A crystal with a band gap of 0.90 eV, to within 0.08 eV, is to be found among 10 crystals that contain bismuth. Each candidate is calculated in turn with WC in FLEUR MaX-R8.1. Relaxation of the crystal structures had been carried out with PBEsol in advance. Known values of the mean atomic mass for the candidates are given in the following table.

| candidate | mean atomic mass (u) |
|---|---|
| Cs3BiCl6 (Fm-3m) | 82.0 |
| AuBiTe2 (P3m1) | 165.3 |
| CaMg2Bi2 (P-3m1) | 101.3 |
| SrBi (Cmcm) | 148.3 |
| Cs2InBiF6 (Fm-3m) | 70.4 |
| Ca3BiCl3 (Pm-3m) | 62.2 |
| KCaZrBiO6 (F-43m) | 47.5 |
| KCaBi (P4/nmm) | 96.1 |
| KSn2BiO6 (P4/mmm) | 58.1 |
| TiCoBi (half-Heusler) | 105.3 |

In the earlier results for crystals that contain bismuth, the band gap was mostly smaller for crystals whose mean atomic mass is higher. This trend guided the order in which candidates were examined. The calculation for the first candidate, SrBi, yields 0.00 eV. Since the value is too low, a candidate with a lower mean atomic mass is chosen. TiCoBi (105.3 u) gives 0.93 eV. The target 0.90 eV is thereby met, so this crystal was taken as the one looked for.